### Finding the strain along [0001] under uniaxial stress at which Sc2AlGa3N6 (P3m1) reaches a target minimum direct gap

For Sc2AlGa3N6 (P3m1), we look for the strain along [0001] under uniaxial stress that brings the minimum direct gap to 1.871 eV, allowing a deviation of 0.020 eV, and we do so by running PBEsol calculations in VASP 6.6.1. The only settings at which we can run the calculation are -2, -1, 0, +1 and +2 %.

Starting at 0 %, we obtain 1.790 eV.

That lies below the target. With only one run we do not yet know which way to move, so we add a run at +1 %, which yields 1.700 eV.

A linear estimate from the last two runs places the target near −0.9 %. The nearest setting we can use is −1 %, and there the calculation gives 1.880 eV.

Since this is within the tolerance of the target, the search ends at this point.

It is helpful to see the whole sequence at once, so the table below gives each run described above in the order in which it was carried out.

```
strain (%)  minimum direct gap (eV)
0                             1.790
1                             1.700
−1                            1.880
```